The task is to find which of 11 crystals that contain tungsten has a formation energy of -0.474 eV/atom, to within 0.080 eV/atom. Calculations with r2SCAN+rVV10 in VASP 6.6.1 give the formation energy of one candidate at a time.

The table below collects the mean nearest-neighbour distance of every candidate, taken from earlier calculations.

```json
[
  {"candidate": "WSeS (Pm)", "mean nearest-neighbour distance (Å)": 2.45},
  {"candidate": "WO3 (P4/ncc)", "mean nearest-neighbour distance (Å)": 1.82},
  {"candidate": "WTeS (R3m)", "mean nearest-neighbour distance (Å)": 2.52},
  {"candidate": "WSnTe4 (P3m1)", "mean nearest-neighbour distance (Å)": 2.84},
  {"candidate": "NbW2MoSe8 (P-6m2)", "mean nearest-neighbour distance (Å)": 2.55},
  {"candidate": "WSeS (R3m)", "mean nearest-neighbour distance (Å)": 2.45},
  {"candidate": "W2MoSi6 (C222)", "mean nearest-neighbour distance (Å)": 2.55},
  {"candidate": "Pt3WSi4 (Pm)", "mean nearest-neighbour distance (Å)": 2.45},
  {"candidate": "W3Mo (P2/m)", "mean nearest-neighbour distance (Å)": 2.73},
  {"candidate": "WMo3N2 (C2/m)", "mean nearest-neighbour distance (Å)": 2.11},
  {"candidate": "W2MoO6 (P3m1)", "mean nearest-neighbour distance (Å)": 2.04}
]
```

Earlier results for crystals that contain tungsten show that those with a larger mean nearest-neighbour distance mostly have a higher formation energy, and this guides the choice of the next candidate. The search starts with WO3, whose formation energy comes out at -2.284 eV/atom. To raise the result, the next candidate is WTeS, whose mean nearest-neighbour distance of 2.52 Å is larger. It gives -0.453 eV/atom. This matches the target of -0.474 eV/atom, and the search stops after two runs.